### Finding the biaxial strain in the (0001) plane that gives MgZnO2 (P3m1) a chosen volume per atom

Using LAK in VASP, we look for the biaxial strain in the (0001) plane that brings the volume per atom of MgZnO2 (P3m1) to 12.269 Å³, within 0.020 Å³. The runs can only be made at the following settings: -2, -1, 0, +1 and +2 %.

A first calculation at -2 % yields 11.838 Å³. At this point the value is too low. It is known that stretching a crystal usually gives it more volume, so the search moves to 0 %. The result there is 12.089 Å³. A straight line through the last two runs reaches the target at about +1.4 %. The nearest available setting is +1 %, which gives 12.225 Å³. The last step went the right way but not far enough. The next run goes further, to +2 %, and gives 12.282 Å³. Since this is close enough to 12.269 Å³, the search is complete. An interpolation between the runs places the exact value of 12.269 Å³ near +1.77 %.